Among 13 crystals of space group C2/m, I search for an effective hole mass of 0.348 mₑ within 0.080 mₑ, using LDA in CP2K for one candidate after another.

From earlier calculations, I already have the minimum direct gap for every candidate:

```
candidate	minimum direct gap (eV)
Sc6GaInN8	0.49
Sc2AlGaN4	1.56
AlGaO3	3.66
Bi4NClO4	0.45
Ge3SnO8	1.57
Ge3PbO8	0.76
ZnGe2O3	2.14
Pb7Bi4Se13	0.34
AlPN2	1.66
Mg6ZnGeSe8	1.30
Y5InN6	1.22
Sc6AlInN8	0.43
V2Zn2O7	2.03
```

Among crystals of space group C2/m, those with a larger minimum direct gap have mostly shown a larger effective hole mass in earlier results. I relied on this when selecting candidates.

Starting with Ge3SnO8, I obtain an effective hole mass of 1.376 mₑ.

To bring the value down, I pick Sc6GaInN8, with a smaller minimum direct gap (0.49 eV), and get 0.330 mₑ.

So this crystal is the one I was looking for, found after two runs.